Which pressure gives TaSbO5 (I4mm) a lattice parameter a of 5.296 Å within 0.002 Å? Calculations with PBE in GPAW answer this. Calculations are available only at 0, 5, 10 and 20 GPa.

Starting from 0 GPa gives 5.323 Å. The current value is too high. It is known that pressure usually shortens the lattice parameters. Accordingly, 10 GPa comes next and yields 5.282 Å. A straight line through the two latest results crosses the target at roughly 6.6 GPa. With 5 GPa as the nearest available setting, the run gives 5.297 Å. This is within the tolerance, so the search ends after three runs.

The runs, in the order in which they were made:

| pressure (GPa) | a (Å) |
|---|---|
| 0 | 5.323 |
| 10 | 5.282 |
| 5 | 5.297 |